### Setting the volume per atom of TiAl8NiCu2 (P422) through the biaxial strain in the (110) plane

We want to know at which biaxial strain in the (110) plane the volume per atom of TiAl8NiCu2 (P422) comes to 15.712 Å³, give or take 0.030 Å³. The calculations were done with SevenNet-l3i5 in SevenNet. Keep in mind that we can run it at -2.4, -1.2, 0, +1.2 and +2.4 %, and at no other setting.

The first run, at −1.2 %, gave 15.376 Å³. Up to now the value is too low. It is known that stretching a crystal usually gives it more volume. Following that, the search moves on to 0 %, where the result is 15.535 Å³. Drawing a straight line through the last two results puts the target at roughly +1.3 %. The closest setting I could use was +1.2 %, and it gave 15.692 Å³. This result is close enough to 15.712 Å³, so no further runs are needed. The search took three runs in total.